Screening of films with (010) faces by ionisation energy

This section describes a search among 10 films with (010) faces for an ionisation energy of 4.22 eV, with a tolerance of 0.10 eV. Calculations are performed with vdW-DF-cx in SIESTA, one candidate at a time. These calculations were performed on structures that had already been relaxed at the PBEsol level.

The band gap of each candidate, known from earlier calculations, is listed below.

| candidate | crystal structure | film | band gap (eV) |
|---|---|---|---|
| Sc2S3(010) | C2/m | 21.9 Å | 0.99 |
| Zn3Hg2SeS4(010) | Imm2 | 7.9 Å | 1.22 |
| ZrS2(010) | P2_1/c | 6.3 Å | 0.85 |
| TaVO5(010) | P2_1/m | 5.6 Å | 2.04 |
| Sc2AlN3(010) | C2/c | 9.3 Å | 0.77 |
| HfTiO4(010) | P2_12_12 | 5.1 Å | 2.99 |
| NbNO(010) | P2_1/c | 7.5 Å | 0.95 |
| ScInN2(010) | C2/m | 6.5 Å | 0.34 |
| Cs2RbKS6(010) | Cm | 7.6 Å | 1.76 |
| Ga3AsPN(010) | Cm | 5.5 Å | 0.65 |

Candidates are selected using a trend found in earlier results for films with (010) faces: those with a larger band gap mostly have a higher ionisation energy.

The first candidate is Ga3AsPN(010), for which an ionisation energy of 5.23 eV is obtained. The last result exceeds the target. A candidate with a smaller band gap is therefore calculated: ScInN2(010) (0.34 eV), which yields 4.20 eV. This crystal is therefore accepted as the one looked for, and the search is concluded.